For ZrO2 (P4_2/nmc), we look for the strain along [110] under uniaxial stress at which the volume per atom comes to 11.243 Å³, allowing 0.010 Å³ either way. We use PBEsol in VASP 6.6.1 for each calculation. Only the settings 0, +1, +2 and +3 % can be used for the runs, so we have to pick from this list.

For a start, we try 0 %, which gives 11.099 Å³. So far the value is too low. Here some physics helps: stretching a crystal usually gives it more volume. Following that, we try +1 % and get 11.166 Å³. A straight line through the last two runs reaches the target at about +2.1 %. The nearest setting available is +2 %, and it gives 11.237 Å³. This result is within the tolerance, and we are done after three runs.